At which biaxial strain in the (001) plane does the volume per atom of Ta3PtSi4 (Pm) reach 15.242 Å³, within 0.010 Å³? We answer this with PBEsol calculations in the unnamed code. The choice of settings is limited to -1, 0, +1 and +2 %.

At 0 %, the first calculation yields 15.074 Å³. The value so far is too low. Since stretching a crystal usually gives it more volume, the next run uses +1 %. It gives 15.154 Å³. Fitting a straight line to the last two results puts the target near +2.1 %. The run at +2 %, the nearest setting, gives 15.248 Å³. This meets the target of 15.242 Å³ within the tolerance, and the search stops.

For reference, the runs described so far appear below in the order they were made.

```
strain (%)  volume per atom (Å³)
0                         15.074
1                         15.154
2                         15.248
```